The target is a minimum direct gap of 1.59 eV for BaCdPF (P4/nmm), within 0.02 eV. We calculate with HSE06@PBE in GPAW 26.7.0 to locate the biaxial strain in the (001) plane that gives it. We take the crystal structures as relaxed with LDA and do not relax them again. Runs are available at 0, +1.5, +3 and +4.5 % and at no other setting.

The search begins at +1.5 %, which gives 1.74 eV. The value lies above the target. With only one run, the direction is unclear, so a second run at 0 % follows and gives 1.87 eV. Drawing a straight line through the last two results places the target near +3.2 %. We take +3 %, the nearest setting we can use, and obtain 1.60 eV. This falls inside the tolerance, and no further run is needed.